Calculations with PBE, performed in CP2K 2026.2 for one candidate at a time, are used to find which of 9 crystals of space group P2_1/c that contain oxygen has a band gap of 5.8 eV to within 0.1 eV. Prior to these calculations, all structures were relaxed with r2SCAN. For all candidates, the mean atomic mass is available in advance, as shown below.

```
candidate  mean atomic mass (u)
NbGaO4                       38
HfO2                         70
CaCdC2O6                     27
ZrO2                         41
MgSiO3                       20
NaHSO4                       17
ZrSiO4                       31
YNbO4                        41
TaNbO4                       56
```

Since earlier results for crystals of space group P2_1/c that contain oxygen show a smaller band gap mostly where the mean atomic mass is higher, the candidates are chosen with this in view. The search begins with YNbO4, which gives 2.2 eV. This is too low, so a crystal with a lower mean atomic mass is taken next. The choice is NaHSO4, with a mean atomic mass of 17 u, and it gives 5.8 eV. NaHSO4 meets the target with 5.8 eV, after two runs.